**Which of the chlorine-doped crystals that contain sulfur has the wanted substitution energy?**

Out of 16 chlorine-doped crystals that contain sulfur, which one has a substitution energy of 1.70 eV (within 0.07 eV)? To find out, we calculated the substitution energy for the candidates one after the other, using PBE in VASP.

We start from the distances to the site's neighbours of the candidates, which were calculated before:

<table>
<tr><th>candidate</th><th>crystal structure</th><th>defect</th><th>mean distance to neighbours (Å)</th></tr>
<tr><td>MgHgS2</td><td>R3m</td><td>Cl-doped, cell of 28 atoms</td><td>2.868</td></tr>
<tr><td>SnPbSeS</td><td>Pmm2</td><td>Cl-doped, cell of 32 atoms</td><td>3.140</td></tr>
<tr><td>CsLaS2</td><td>R-3m</td><td>Cl-doped, cell of 28 atoms</td><td>3.114</td></tr>
<tr><td>Sb4Te3S3</td><td>–</td><td>Cl-doped, sheet, cell of 20 atoms</td><td>3.117</td></tr>
<tr><td>Pd2Te2SeS</td><td>Pm</td><td>Cl-doped, cell of 24 atoms</td><td>2.700</td></tr>
<tr><td>Zn3Se2S</td><td>P3m1</td><td>Cl-doped, cell of 24 atoms</td><td>2.625</td></tr>
<tr><td>Sn2TeS3</td><td>Ima2</td><td>Cl-doped, cell of 24 atoms</td><td>2.889</td></tr>
<tr><td>Zn2CdSeS2</td><td>Imm2</td><td>Cl-doped, cell of 30 atoms</td><td>2.687</td></tr>
<tr><td>CdS</td><td>I-4m2</td><td>Cl-doped, −0.5% biaxial strain in the (001) plane, cell of 32 atoms</td><td>2.813</td></tr>
<tr><td>Zn2SeS</td><td>P6_3mc</td><td>Cl-doped, cell of 32 atoms</td><td>2.616</td></tr>
<tr><td>ScS</td><td>R-3m</td><td>Cl-doped, +3% biaxial strain in the (111) plane, cell of 32 atoms</td><td>2.845</td></tr>
<tr><td>Zn2CdS3</td><td>R3</td><td>Cl-doped, cell of 24 atoms</td><td>2.678</td></tr>
<tr><td>ZnS</td><td>zinc blende</td><td>Cl-doped, cell of 32 atoms</td><td>2.613</td></tr>
<tr><td>Mg2SeS</td><td>F-43m</td><td>Cl-doped, cell of 32 atoms</td><td>2.694</td></tr>
<tr><td>PdS2</td><td>Pa-3</td><td>Cl-doped, cell of 24 atoms</td><td>2.529</td></tr>
<tr><td>WS2</td><td>–</td><td>Cl-doped, sheet, cell of 36 atoms</td><td>2.518</td></tr>
</table>

Earlier results for chlorine-doped crystals that contain sulfur show that those with a larger distance to the site's neighbours mostly have a lower substitution energy. We used this to guide which candidate to try.

We started with Cl-doped SnPbSeS, which gives -0.21 eV. This is lower than we want, so we went to Cl-doped Zn3Se2S, whose distance to the site's neighbours of 2.625 Å is smaller. We get 1.11 eV. Since this is too low, the next candidate should have a smaller distance to the site's neighbours. We chose Cl-doped WS2 (2.518 Å) and got 1.67 eV. This crystal fits the target of 1.70 eV, and the search ends after three runs.